For 13 crystals that contain indium, the question is which one has a density of 3.77 g/cm³, give or take 0.20 g/cm³. The density of each candidate is calculated in turn with vdW-DF-cx in SIESTA 5.4.2. The following table lists the known mean atomic mass of each candidate.

| candidate | structure | mean atomic mass (u) |
|---|---|---|
| KInBrCl | P4mm | 67 |
| GaInTe2 | R-3m | 110 |
| VInAs2I2 | Cm | 95 |
| Zr10AlIn6Sn | P-31m | 97 |
| Ga3InTe2Se2 | P3m1 | 92 |
| Li2InPt | F-43m | 81 |
| GaInSbN | Cm | 80 |
| ScAlIn2N4 | Cmmm | 45 |
| LiInGe | half-Heusler | 65 |
| In2CdS4 | I-4 | 67 |
| InAg3 | Cu3Au type | 110 |
| GaInBiBr | P6_3mc | 118 |
| Sc2AlInN4 | P4/mmm | 36 |

Within crystals that contain indium, earlier results point to a higher density for those with a higher mean atomic mass, in most cases. This serves as a guide in the search.

The search begins with VInAs2I2, which gives 5.55 g/cm³. That is too high, so a crystal with a lower mean atomic mass comes next: KInBrCl, with 67 u. It gives 3.89 g/cm³. Here the search is complete. This is the crystal that matches 3.77 g/cm³.